## Search over strain along [001] under uniaxial stress for a chosen mean nearest-neighbour distance of Be4CdTe5 (I-4m2)

The task is to find the strain along [001] under uniaxial stress at which the mean nearest-neighbour distance of Be4CdTe5 (I-4m2) reaches 2.4759 Å, within 0.0005 Å. Each run is a PBEsol calculation in the unnamed code. The set of permitted settings is limited to -1.6, -0.8, 0, +0.8 and +1.6 %.

A first calculation at -1.6 % gives 2.4696 Å.

The result is too low, and because stretching a crystal usually moves its atoms apart, the search moves to 0 %. This run gives 2.4737 Å.

A straight line through the last two runs reaches the target at about +0.86 %. The nearest available setting is +0.8 %, which gives 2.4760 Å.

This value is close enough to the target, and the search stops here.